# Locating a crystal with a specified maximum zone-centre phonon frequency without LO shift among crystals that contain barium

Of 15 crystals that contain barium, the aim was to identify one with a maximum zone-centre phonon frequency without LO shift of 237 cm⁻¹, to within 20 cm⁻¹. The maximum zone-centre phonon frequency without LO shift was obtained with PBE in VASP, candidate by candidate. For each candidate, the bulk modulus from earlier calculations is collected in the table below.

```
candidate	bulk modulus (GPa)
BaLi2 (P6/mmm)	11
BaSn2PbO6 (P4/mmm)	139
BaI2 (fluorite)	19
BaSrHf2O6 (Fm-3m)	161
BaSr3F8 (Pm-3m)	62
BaZn2B2 (I4/mmm)	62
BaCaSn2O6 (P4/mmm)	140
Ba2HfPbO6 (P4/mmm)	129
Ba2HfTiO6 (Amm2)	130
Ba2Li2AsP (Pmm2)	36
BaCaZr2O6 (Pmm2)	126
BaLiBi (P-62m)	26
Ba2ZrPbO6 (Fm-3m)	126
Ba2TaAlO6 (P4/mmm)	154
BaMgS2 (R-3m)	53
```

The choice was guided by earlier results for crystals that contain barium, in which a higher bulk modulus mostly went with a higher maximum zone-centre phonon frequency without LO shift. The first candidate was BaZn2B2, whose maximum zone-centre phonon frequency without LO shift came out as 422 cm⁻¹. To bring the value down, the search moved to a lower bulk modulus: BaI2, with 19 GPa, gave 73 cm⁻¹. A linear estimate from the last two results put the target near a bulk modulus of 39 GPa. The closest remaining candidate was Ba2Li2AsP (36 GPa), which gave 359 cm⁻¹. From the last two results, a straight line suggested a bulk modulus of about 29 GPa. Among those left, BaLiBi was nearest at 26 GPa, and its result was 234 cm⁻¹. This crystal met the target within the tolerance, which concluded the search after four runs.